### Strain along the line at right angles to a shortest lattice vector under uniaxial stress required for a target minimum direct gap in GaTe (single layer)

The question was at which strain along the line at right angles to a shortest lattice vector under uniaxial stress the minimum direct gap of GaTe (single layer) reached 1.79 eV, within 0.02 eV. It was answered with PBEsol calculations in SIESTA 5.4.2. Runs were available for 0, +1, +2 and +4 %, and only for these.

The run at 0 % came first and yielded 1.49 eV. With the first run at the end of the range and its value too low, only one direction was left to search. The run at +1 % followed and returned 1.58 eV.

The straight line through the last two points crossed the target at about +3.3 %. At +4 %, the nearest setting, the result was 1.79 eV. Since this met the target within the tolerance, the search was complete after three runs.